For MnCr2O4 (spinel), we looked for the biaxial strain in the (001) plane at which the strain normal to the plane was -2.7 %, give or take 0.3 %. We ran rigid-ion Morse in LAMMPS at one setting after another. We restricted ourselves to -2, -1, +1 and +2 %, because no calculations could be carried out at any other setting.

As a starting point we chose +1 %. The result was -1.3 %. We were too high at this stage. Since a crystal that is stretched in a plane usually gets thinner across it, we moved to +2 %, on the side that should correct this. That run gave -2.8 %. This result was within the tolerance. At +2 %, the value was -2.8 %, close enough to -2.7 %, after two runs.